### Search for a specified density among crystals of space group P-6m2

The objective is to find, among 12 crystals of space group P-6m2, a crystal whose density is 2.9 g/cm³ within 0.3 g/cm³. Each candidate is calculated separately with PBE in the unnamed plane-wave code. For all candidates, the mean atomic mass is available in advance, as given in the following table.

```
candidate  mean atomic mass (u)
LaF5                       39.0
Na2HF                      16.5
ZrNbSe3                    84.2
Si2B2C                     18.0
Os3H2                     114.5
SrMgTa3Sb                 129.4
ZrH4                       19.1
MoH3                       24.7
Mo3As                      90.7
Cu3Sn2                     85.6
Sc3Al2                     37.8
AlNi3                      50.8
```

For crystals of space group P-6m2, earlier results indicate that the density is mostly higher where the mean atomic mass is higher. This trend is used to select the next candidate.

A first calculation, for SrMgTa3Sb, gives 9.2 g/cm³.

With the result too high, a candidate with a lower mean atomic mass is selected, namely ZrNbSe3 at 84.2 u. It yields 5.6 g/cm³.

The linear estimate based on the last two results corresponds to a mean atomic mass of approximately 50.3 u. The next candidate is therefore AlNi3, with 50.8 u, which gives 7.2 g/cm³.

The value for AlNi3 departs from the target in the direction opposite to that expected. Factors other than the mean atomic mass are therefore involved. The search is continued. Since the result exceeds the target, the next candidate should have a lower mean atomic mass. This is Na2HF (16.5 u), which gives 2.0 g/cm³.

Using a linear estimate from the last two results, the target corresponds to a mean atomic mass of about 22.4 u. MoH3 is closest with 24.7 u, and its calculation yields 5.9 g/cm³.

Drawing a straight line through the two most recent results gives a mean atomic mass of roughly 18.4 u. Among those left, Si2B2C (18.0 u) is nearest and yields 3.1 g/cm³.

This crystal matches the target of 2.9 g/cm³ within the tolerance. The search ends after six runs.